Selecting by volume per atom among crystals of space group R-3m

Among 16 crystals of space group R-3m, I wanted to find one with a volume per atom of 35.39 Å³, allowing 1.00 Å³. Rather than calculating all of them, I computed the volume per atom with r2SCAN+rVV10 in the unnamed code for one candidate after another.

To guide the search, I use the mean atomic mass, which is known for all candidates and given below.

```
candidate	mean atomic mass (u)
Be2As3P	45.6
CoCl2	43.3
CaMgF4	23.4
WS2	82.7
GeSnH6	24.7
Cs2RbCl3	76.3
Bi2Te2Se	150.4
Bi	209.0
C	12.0
As	74.9
MnCl2	41.9
Cd2Sb3As	110.8
Sb	121.8
Ca2PdS3	47.1
SrSiH6	15.2
YCl	62.2
```

In earlier results for crystals of space group R-3m, the mean atomic mass and the volume per atom have mostly risen together, a higher mean atomic mass going with a larger volume per atom. I follow this trend in picking the next candidate.

I began with WS2, for which the volume per atom comes out as 17.98 Å³. Since the value falls short of the target, the next candidate should have a higher mean atomic mass. I chose Bi2Te2Se (150.4 u) and obtained 32.98 Å³. Too low. The next choice is therefore Bi, with a higher mean atomic mass of 209.0 u. Its result is 35.49 Å³. This is the crystal I was looking for, so the search ends here, after three runs.